Which biaxial strain in the (001) plane brings the volume per atom of Zn2SeS (P-4m2) to 19.602 Å³? We accept anything within 0.030 Å³. To find out, we run LDA in VASP. The catch is that runs exist for -3, -2, -1 and 0 % and for nothing in between.

At 0 %, the first run gives 20.132 Å³. The value came out too high. What we know is that stretching a crystal usually gives it more volume. So -1 % is the sensible next step. It gives 19.969 Å³. The last two runs define a straight line. That line reaches the target around -3.3 %. So we go to -3 %, which gives 19.618 Å³. So -3 % is our answer. Its value of 19.618 Å³ lies within the tolerance. That took three runs.

This table puts every run from the text in one place. It keeps the order in which they ran.

| strain (%) | volume per atom (Å³) |
|---|---|
| 0 | 20.132 |
| -1 | 19.969 |
| -3 | 19.618 |